This search looks for the biaxial strain in the (0001) plane at which the mean nearest-neighbour distance of ZnO (wurtzite) comes to 1.969 Å, within 0.001 Å, using AM05 in VASP. Only the settings -1, 0, +1 and +2 % are available for runs.

At +2 %, the first calculation yields 1.992 Å.

Because stretching a crystal usually moves its atoms apart, a result that is too high points to 0 % as the next setting. That run gives 1.976 Å.

A linear estimate from the last two runs puts the target near −0.9 %. We run at −1 %, the closest available setting, and obtain 1.969 Å.

That is within the tolerance, which ends the search after three runs.